Selection of a crystal with a prescribed effective electron mass from crystals that contain bismuth

The question considered is which of 9 crystals that contain bismuth reaches an effective electron mass of 0.124 mₑ, with a tolerance of 0.030 mₑ. The effective electron mass is computed candidate by candidate, with rSCAN in VASP. The geometries used here were obtained from an earlier relaxation with PBEsol.

The band gap of each candidate is known from earlier calculations and is listed below.

```
candidate  structure  band gap (eV)
AgBi2S3Br     P2_1/m          0.916
Ba2TaBiO6       Pmm2          2.127
NaZr2BiO6     P4/mmm          2.373
ScAl2BiO6      P-3m1          2.368
CsZr2BiO6     P4/mmm          2.514
AgBi2S3Cl     P2_1/m          0.880
LiBiO3           R-3          1.590
BaLiBi         P-6m2          0.701
AlFeBi2O6         R3          1.696
```

Among crystals that contain bismuth, a larger band gap has mostly gone with a larger effective electron mass in earlier results, and the search uses this as a guide. CsZr2BiO6 is taken first. Its effective electron mass comes out as 0.395 mₑ. To bring the result down, a crystal with a smaller band gap is chosen, namely ScAl2BiO6 at 2.368 eV, and it yields 0.458 mₑ. Against the guiding tendency, the value for ScAl2BiO6 is further from the target. The search continues, taking this into account, since the band gap is not decisive on its own. To bring the result down, a crystal with a smaller band gap is chosen, namely AlFeBi2O6 at 1.696 eV, and it yields 3.500 mₑ. For AlFeBi2O6, the value departed from the target against expectation, which indicates that the band gap is not the only relevant factor. As the result exceeds the target, the next candidate should have a smaller band gap. BaLiBi, with 0.701 eV, yields 0.116 mₑ. With this result the target of 0.124 mₑ is met within the tolerance, and this crystal is therefore the answer.